We sought the biaxial strain in the (11-20) plane at which the density of Hf2CN (R-3m) reaches 13.225 g/cm³, within 0.040 g/cm³, using PBEsol calculations in VASP 6.6.1. Runs can be carried out only at 0, +1, +2 and +3 %, with no intermediate settings.

A first calculation at +3 % gives a value of 12.904 g/cm³. So far the value is too low. It is known that stretching a crystal usually lowers its density, and the search therefore continues with +1 %, for which we obtain 13.293 g/cm³. Since the target falls between the values at +1 % and +3 %, we chose +2 %, which lies in between, and obtained 13.098 g/cm³. No available setting reproduces 13.225 g/cm³ within the tolerance. The results for the neighbouring settings +1 % and +2 % enclose the target, and the one for +1 %, 13.293 g/cm³, comes closest. Interpolating linearly between them places the target at about +1.3 %.